## The elastic constant C11 of crystals that contain lead and the search for a target value

Among 9 crystals that contain lead, we search for one with an elastic constant C11 of 108.0 GPa within 10.0 GPa, calculating each candidate separately with SevenNet-l3i5 in SevenNet 0.13.0. Earlier calculations give the following values of formation energy for the candidates.

| candidate | structure | formation energy (eV/atom) |
|---|---|---|
| HfTiPb2O6 | P4/mmm | −2.4075 |
| SrTi2PbO6 | Fm-3m | −2.7164 |
| SrPbSb4O12 | P-31m | −1.6794 |
| MgCdPb2Sb4 | I-4 | −0.0341 |
| Ba3TaPb2O9 | P4/mmm | −2.1728 |
| HgPbTe2 | P3m1 | −0.2022 |
| MgCdPb2As4 | I-4 | −0.0722 |
| SnPbTeO2 | I4mm | −0.9194 |
| CdPbSe2 | R-3m | −0.5282 |

The next candidate was chosen using a trend from earlier results for crystals that contain lead: a higher formation energy mostly goes with a lower elastic constant C11.

1. SrTi2PbO6 is calculated first, with a result of 291.7 GPa.
2. The result is above the target, so we choose a crystal with a higher formation energy, namely CdPbSe2 (−0.5282 eV/atom). It gives 83.0 GPa.
3. A straight line through the last two results puts the target at a formation energy of about −0.7903 eV/atom. Of the remaining candidates, SnPbTeO2 comes nearest (−0.9194 eV/atom), and it gives 94.9 GPa.
4. From a straight line through the last two results, the target should lie at a formation energy of about −1.3500 eV/atom. SrPbSb4O12, at −1.6794 eV/atom, is the nearest of those left and gives 204.3 GPa.

To reach the target of 108.0 GPa, the search rule and the values obtained so far call for a formation energy in the range −1.6794 eV/atom to −0.9194 eV/atom. The untried candidates all lie outside this range, and for this reason no further runs were made. The best result remains that of SnPbTeO2, 94.9 GPa.